## Finding the pressure at which Al2NiCuRu2 (P4mm) has the wanted volume per atom

We want to find the pressure at which the volume per atom of Al2NiCuRu2 (P4mm) comes to 12.06 Å³, to within 0.05 Å³, using r2SCAN calculations in VASP 6.6.1. The setup allows runs at 0, 5, 10 and 20 GPa only, and nothing in between.

The first run, at 0 GPa, gives 12.58 Å³.

Our current value was too high. Physics helps here: pressure lowers the volume per atom. That fixes the side of the next setting, 10 GPa, and the run there gave 12.04 Å³.

This result is inside the tolerance, so the search is complete.

If we interpolate between the runs, the setting for exactly 12.06 Å³ comes out near 9.63 GPa.